Here I looked for the biaxial strain in the (001) plane that gives CoPd (Pmma) a volume per atom of 12.983 Å³, allowing a deviation of 0.040 Å³. All runs used PBEsol in VASP 6.6.1. Since the calculations can only be done at -3, -1.5, 0, +1.5 and +3 %, the question really comes down to which of these settings gets closest.

Starting at 0 %, the value is 12.673 Å³. The current result is too low, and stretching a crystal usually gives it more volume. Putting those two together, the next setting to try was +3 %. It gave 13.102 Å³.

If the value changed linearly, the target would be reached near +2.2 %. So the next run is at +1.5 %, the nearest setting available, giving 12.884 Å³. The search ends without a match. The target of 12.983 Å³ falls between the results for the neighbouring settings +1.5 % and +3 %, and both miss it by more than the tolerance. +1.5 % comes closest, with 12.884 Å³. Interpolating linearly, the target would be reached at roughly +2.2 %.